**Which of the crystals that contain lead has the desired mean nearest-neighbour distance?**

Our goal is a mean nearest-neighbour distance of 2.102 Å, within 0.040 Å, and the candidates are 8 crystals that contain lead. Each is calculated separately with rVV10 using the unnamed code. We already have the mean atomic mass for all candidates, and it is listed below.

```
candidate	structure	mean atomic mass (u)
AlSiPbH	P3m1	65.8
CdGePb2O4	I4mm	82.9
NbPb2SbO6	Pmm2	72.5
PbSe	I4/mmm	143.1
HgPbS2	P-6m2	118.0
Sn3Pb3Te3SeS2	Cm	125.3
SrPb3O4	I4mm	96.7
MgCd2Pb3O6	Imm2	80.6
```

For crystals that contain lead, earlier results suggest that the mean atomic mass and the mean nearest-neighbour distance tend to rise together: a higher mean atomic mass mostly comes with a larger mean nearest-neighbour distance. This guides the choice of candidates.

The first candidate is HgPbS2, and its mean nearest-neighbour distance comes out as 2.624 Å. That result is too high, so a crystal with a lower mean atomic mass comes next: CdGePb2O4, whose mean atomic mass is 82.9 u. It gives 2.247 Å. A straight line through the last two results puts the target at a mean atomic mass of about 69.4 u. Of the candidates left, NbPb2SbO6 comes nearest, at 72.5 u, and it gives 2.075 Å. This crystal is therefore the one the search was looking for.